Which of the point defects in crystals that contain nickel has the substitution energy we want

I used PBEsol in VASP 6.6.1 to find which of 14 point defects in crystals that contain nickel reaches a substitution energy of 0.32 eV. The tolerance was 0.04 eV, and each run covered one candidate. I looked up the change in volume per atom for each candidate in earlier calculations. The table below lists them.

| candidate | crystal structure | defect | change in volume (%) |
|---|---|---|---|
| Mg3Ni3As4 | P-43m | Al-doped, cell of 30 atoms | −0.6 |
| Ni2Ge | P6_3/mmc | In-doped, cell of 36 atoms | 1.5 |
| LuNiBi | I-4m2 | Si-doped, −1% biaxial strain in the (001) plane, cell of 24 atoms | −1.0 |
| Ni | fcc | Mn-doped, cell of 27 atoms | 0.6 |
| TiNiSi4 | P4/mmm | Co-doped, cell of 24 atoms | −0.1 |
| Al5Ni2 | P6_3/mmc | Fe-doped, cell of 28 atoms | −0.2 |
| Co2NiSi6 | P-3m1 | Ge-doped, cell of 36 atoms | 0.6 |
| LiTlNi2 | P6_3/mmc | Ag-doped, cell of 24 atoms | 1.5 |
| TiNiSi2 | P4/mmm | Ta-doped, cell of 32 atoms | 0.8 |
| YNi2Si2 | I4/mmm | Al-doped, cell of 25 atoms | 1.2 |
| Fe2Ni | CdI2 type | Cu-doped, cell of 27 atoms | 0.2 |
| MgNi2Sb | Heusler | Pb-doped, cell of 32 atoms | 0.7 |
| Ni2Ir3RuSi3 | P3m1 | Al-doped, cell of 36 atoms | 0.6 |
| LaZnNi | P-62m | Cu-doped, cell of 27 atoms | 0.6 |

For point defects in crystals that contain nickel, earlier results link the two properties. Those with a larger change in volume per atom mostly have a higher substitution energy. I picked candidates on that basis. The search began with Co-doped TiNiSi4. That gives −0.14 eV. This falls short. Ta-doped TiNiSi2 has a larger change in volume per atom, 0.8 %, so I tried it next. It gives 0.94 eV. A straight line through the last two results puts the target at a change in volume per atom of about 0.3 %. Cu-doped Fe2Ni comes nearest among those left, at 0.2 %. It gives 0.34 eV. So this is the crystal that meets 0.32 eV.